Which of 10 crystals of space group I-4 has a band gap of 2.339 eV, within 0.100 eV? The band gap is calculated with r2SCAN+rVV10 in the unnamed plane-wave code, one candidate at a time. From earlier calculations, the candidates have the following values of formation energy.

| candidate | formation energy (eV/atom) |
|---|---|
| GaAg2BS4 | −0.54 |
| Zn2SiSnP4 | −0.32 |
| Zr2SiGeO8 | −3.15 |
| SrMgMoPbO6 | −2.50 |
| AlCu2BS4 | −0.76 |
| BaCaWPbO6 | −2.67 |
| Sc2TaNbO8 | −3.44 |
| SiSnPb2P4 | 0.02 |
| BeCdSn2P4 | −0.21 |
| Mg2SiGeAs4 | −0.38 |

Previous calculations on crystals of space group I-4 show a tendency for the band gap to be smaller when the formation energy is higher, and this informs the selection.

For the first candidate, GaAg2BS4, the band gap is found to be 2.135 eV.

This is too low, so a crystal with a lower formation energy is taken next: AlCu2BS4, whose formation energy is −0.76 eV/atom. It gives 2.104 eV.

The result for AlCu2BS4 does not follow the rule of thumb and lies further from the target. Factors other than the formation energy must matter, so the search is continued. As the value is below the target, SrMgMoPbO6 is tried next, having a lower formation energy (−2.50 eV/atom). It yields 2.367 eV.

With the target at 2.339 eV, this result is close enough, and the search concludes with this crystal.